**Strain along [0001] under uniaxial stress needed for a given uniaxial stress in MgZnO2 (P3m1)**

We search for the strain along [0001] under uniaxial stress that brings the uniaxial stress of MgZnO2 (P3m1) to 1.225 GPa. The tolerance is 0.200 GPa. All runs use PET-OMat-S+D3(BJ) in UPET. We can run at -2, -1, +1 and +2 %. No other settings are possible.

First run: at -1 %, the value is -1.102 GPa. The value so far is too low. We know that more stretching needs more tensile stress. This points to +2 % as the next setting. It gives 2.499 GPa. By a linear estimate, the target lies at about +0.9 %. The next run is at +1 %, the nearest available setting. It yields 1.143 GPa. This is within the tolerance of the target, 1.225 GPa. The search ends here, after three runs.